The question was at which biaxial strain in the (001) plane the volume per atom of ReO3 (ReO3 type) came to 13.90 Å³, within 0.06 Å³. This was answered by PET-OMat-S calculations in UPET 0.3.1. The runs were limited to -2.4, -1.2, 0, +1.2 and +2.4 %. No other settings were possible.

Run 1 was made at 0 % and gave 13.62 Å³. So far the result was too low. It is known that stretching a crystal usually gives it more volume. On that basis +2.4 % was chosen next. It gave 14.22 Å³. A straight line through the last two runs reached the target at about +1.1 %. The nearest available setting was +1.2 %, which gave 13.91 Å³. With 13.91 Å³ at +1.2 %, the target was met. Search complete after three runs.